Among 8 crystals of four elements, one with a minimum direct gap of 2.7 eV, within 0.2 eV, is sought. Calculations use optB88-vdW in VASP 6.6.1, for one candidate at a time. All structures were first relaxed with r2SCAN. The calculations here used those structures.

Each candidate is listed below with its known mean atomic mass.

```
candidate,structure,mean atomic mass (u)
K3NaW2O6,P-3,50
GaIn2AsP2,Cm,73
ZrSi3Ge2N8,Cc,31
Zr2HfPb3Se9,P3m1,113
Rb2NaInF6,Fm-3m,42
Sc2AlGaS6,Cm,38
K2CuSbCl6,Fm-3m,48
MgSc2GeO6,P2_1/c,28
```

The choice follows a trend seen in earlier results for crystals of four elements. Those with a higher mean atomic mass mostly have a smaller minimum direct gap.

The search begins with GaIn2AsP2, which gives a minimum direct gap of 0.3 eV. The result is too low. We turn to a lower mean atomic mass and choose Sc2AlGaS6 (38 u). It yields 0.8 eV. Since the result is too low, MgSc2GeO6 comes next. Its mean atomic mass of 28 u is lower. The calculation gives 4.5 eV. The last two results suggest, on a straight line, a mean atomic mass of about 33 u. So ZrSi3Ge2N8 comes next, with 31 u. It gives 3.0 eV. The target was 2.7 eV. By the data and the search rule, the wanted mean atomic mass lies between 31 u and 38 u. None of the remaining candidates lies in this range. The closest was ZrSi3Ge2N8, at 3.0 eV. So the search found no crystal.